Sought is the strain along [11-20] under uniaxial stress at which GaSe (R3m) has a band gap of 1.535 eV, within 0.010 eV. Calculations with r2SCAN+D3(BJ) in the unnamed code are used. Results can be obtained at -0.8, 0, +0.8 and +1.6 % and at no intermediate or additional settings.

At 0 %, a value of 1.463 eV is obtained. The value is too low. To find which way to go, a run at +1.6 % is made, giving 1.304 eV. From a straight line through the last two results, the target is expected at about -0.72 %. The run at -0.8 %, the nearest possible, gives 1.533 eV. The target of 1.535 eV is thus met within the tolerance, and the search is concluded after three runs.

The table below gives every run described above, in the sequence in which the runs were carried out.

| strain (%) | band gap (eV) |
|---|---|
| 0 | 1.463 |
| 1.6 | 1.304 |
| -0.8 | 1.533 |